We seek the biaxial strain in the (110) plane at which Si (diamond) has a mean nearest-neighbour distance of 2.328 Å, to within 0.003 Å, and determine it with SCAN calculations in GPAW. Calculations are available only at the following settings: -3, -1.5, 0, +1.5 and +3 %.

The search starts at 0 %, where the calculation gives 2.353 Å. It helps here to recall that stretching a crystal usually moves its atoms apart. The value obtained so far is too high, so the next run uses −1.5 %, on the side this indicates, and yields 2.328 Å. The target of 2.328 Å is thus met within the tolerance, and the search ends.